Target lattice parameter a for SrCd (CsCl type): search over share of Cd replaced by In

At which share of Cd replaced by In does the lattice parameter a of SrCd (CsCl type) reach 4.0573 Å, within 0.0020 Å? Calculations with RPBE in SIESTA answer this. Runs are possible only at 0, 6.25, 12.5 and 25 %.

The search starts at 25 % with a result of 4.0915 Å. The value from the first run, made at an end of the range, is too high. The settings left all lie on one side. The next run uses 6.25 % and yields 4.0582 Å. The run at 6.25 % gives 4.0582 Å, which meets the target of 4.0573 Å. The search took two runs.